# Debye temperature among crystals of space group P4/mmm

The task is to find a crystal with a Debye temperature of 462.50 K, within 20.00 K, among 12 crystals of space group P4/mmm. The Debye temperature of each candidate is computed separately with PBEsol in VASP 6.6.1.

From earlier calculations, the candidates have the following mean nearest-neighbour distance:

| candidate | mean nearest-neighbour distance (Å) |
|---|---|
| Ba2TaAlO6 | 2.1326 |
| CdHgS2 | 2.7177 |
| Sc2SN | 2.4202 |
| HfNbC2 | 2.2572 |
| LiNiO2 | 1.8970 |
| Ba2TiPbO6 | 2.1824 |
| SrLa | 3.7515 |
| LaYAl2O6 | 2.0136 |
| TiVCN | 2.0677 |
| PdRuSi2 | 2.5518 |
| BaSn2PbO6 | 2.2163 |
| Ga2Cu | 2.5122 |

Among crystals of space group P4/mmm, a larger mean nearest-neighbour distance mostly goes with a lower Debye temperature, according to earlier results. The search uses this rule.

The first run concerns Ga2Cu and gives 279.62 K.

This is too low, so a crystal with a smaller mean nearest-neighbour distance is tried next: Ba2TiPbO6, whose mean nearest-neighbour distance is 2.1824 Å. It gives 471.01 K.

This crystal is the one sought, and the search ends.